Which of 11 crystals that contain barium has a bulk modulus of 71 GPa, within 4 GPa? The bulk modulus is calculated for one candidate at a time with PBE in VASP. Earlier calculations give the formation energy for each candidate. They are listed below.

| candidate | structure | formation energy (eV/atom) |
|---|---|---|
| BaSrTiPbO6 | Pmm2 | -2.39 |
| Ba2SnPbO6 | P4/mmm | -1.91 |
| BaCaHf2O6 | P4/mmm | -3.32 |
| BaZn2B2 | I4/mmm | 0.38 |
| BaSr2Ti2SnO9 | P3m1 | -2.83 |
| BaLi4N2 | I4_1/amd | -0.41 |
| BaMgS2 | R-3m | -1.61 |
| BaZrO3 | cubic perovskite | -3.29 |
| Ba4TiSn3O12 | Im-3m | -2.40 |
| BaSc2B2O7 | R32 | -2.99 |
| Ba4Se3S | Pm-3m | -2.08 |

For crystals that contain barium, earlier results link formation energy and bulk modulus. A higher formation energy usually comes with a lower bulk modulus. The next candidate is chosen on this basis.

BaZn2B2 goes first and gives 62 GPa. That is too low. The next candidate has a lower formation energy. It is BaLi4N2, at -0.41 eV/atom, and it gives 51 GPa. Against the rule of thumb, BaLi4N2 moved the result further from the target. The formation energy alone does not settle it. The search continues. To raise the result, I turned to BaMgS2, which has a lower formation energy of -1.61 eV/atom. Its result is 53 GPa. The result lies below the target. Next is Ba4Se3S, with a lower formation energy of -2.08 eV/atom. It gives 37 GPa. Ba4Se3S moved the result the wrong way despite its formation energy. The formation energy does not decide everything. The search continues. To raise the result, a candidate with a lower formation energy is needed. BaSc2B2O7, at -2.99 eV/atom, gives 69 GPa. This crystal meets the target of 71 GPa. The search stops here.